### The biaxial strain in the (0001) plane at which CdSe (wurtzite) reaches the wanted density

The question was at which biaxial strain in the (0001) plane the density of CdSe (wurtzite) reaches 5.825 g/cm³, to within 0.010 g/cm³. I've tried to answer it with PBEsol calculations in Quantum ESPRESSO. I should mention that I'm limited to -3, -2, -1 and 0 %, and runs at any other setting aren't possible.

The first run, at 0 %, gave 5.628 g/cm³.
So far the value had come out too low. As stretching a crystal usually lowers its density, the sensible next step was -2 %, and that run gave 5.754 g/cm³.
A straight line through the last two runs reaches the target at about -3.1 %. The nearest available setting is -3 %, which gave 5.819 g/cm³.
That falls within the tolerance, so no further runs were needed.